The question is which of 10 crystals that contain sulfur reaches an effective hole mass of 0.66 mₑ, give or take 0.03 mₑ. Each candidate gets its own PBEsol calculation in GPAW with local orbitals. Before any of this, the crystal structures were relaxed using r2SCAN.

The table below collects the minimum direct gap of the candidates, as found in earlier calculations.

| candidate | structure | minimum direct gap (eV) |
|---|---|---|
| Mg2Cd2Te2SeS | Pmm2 | 1.0 |
| MgZnHgS3 | P3m1 | 0.8 |
| ZrGeSn2Se4S4 | C2 | 1.2 |
| ZnHgS2 | Cm | 0.4 |
| Be2SeS | I-42d | 4.4 |
| TiGeSn2Se4S4 | C2 | 1.0 |
| CdS | P6_3mc | 1.0 |
| InAsS4 | I-4 | 2.2 |
| SiGeSn2Se4S4 | C2 | 1.8 |
| NaInS2 | I-42d | 1.9 |

For crystals that contain sulfur, a larger minimum direct gap has mostly gone with a larger effective hole mass in earlier results, so that's a useful guide here. We begin with ZnHgS2 and get an effective hole mass of 0.16 mₑ. Too low. Next is NaInS2, whose minimum direct gap is larger at 1.9 eV, and it gives 0.64 mₑ. That matches the target of 0.66 mₑ within the tolerance, so this crystal is the one we wanted.